# The volume per atom of CdS (wurtzite) as a function of biaxial strain in the (10-10) plane: locating the target

The question for CdS (wurtzite) is at which biaxial strain in the (10-10) plane its volume per atom reaches 24.36 Å³, within 0.04 Å³. We are answering it with PBEsol calculations in VASP. For now, the set of settings we can run is limited to -2, -1, 0, +1 and +2 %.

We started at 0 % and got 24.82 Å³.

So far the result is too high. Since stretching a crystal usually gives it more volume, we moved to −2 % next, and that gave 24.38 Å³.

With that inside the tolerance, we can stop. The search used two runs altogether.